Determination of the biaxial strain in the (0001) plane at which GaCuS2 (P3m1) attains a target volume per atom

The question addressed was at which biaxial strain in the (0001) plane the volume per atom of GaCuS2 (P3m1) attains 18.83 Å³, within 0.04 Å³. It was answered by PBE+D3 calculations performed with GPAW 26.7.0. For this search, computations are limited to the settings -3, -2, -1 and 0 %.

A first calculation was made at 0 %, yielding 19.09 Å³. A value that is too high has been obtained up to this point. Since stretching a crystal usually gives it more volume, the setting -2 % is selected next, and the result is 18.56 Å³. A linear estimate from the two most recent runs gives about -1.0 %. Since -1 % is the nearest available setting, it was used. The result was 18.82 Å³. The tolerance is met, and the search is concluded with three runs in total.